### SiO2 (P3_221): share of Si replaced by Ti needed for a given volume per atom

Target: volume per atom of 14.9 Å³ for SiO2 (P3_221), within 0.3 Å³. Setting to vary: share of Si replaced by Ti. Calculations with PET-OMAD-S in UPET. We can compute at 0, 33.3, 66.7 and 100 % and at no other settings.

Initial setting 0 %. Got 12.9 Å³. Too low at the first run, which sat at the edge of the settings. So we can only go one way. The next run uses 66.7 %. Result: 17.6 Å³. From a straight line through the last two results: about 28 %. Nearest setting, 33.3 %, gives 14.9 Å³. This meets the target of 14.9 Å³. Done after three runs.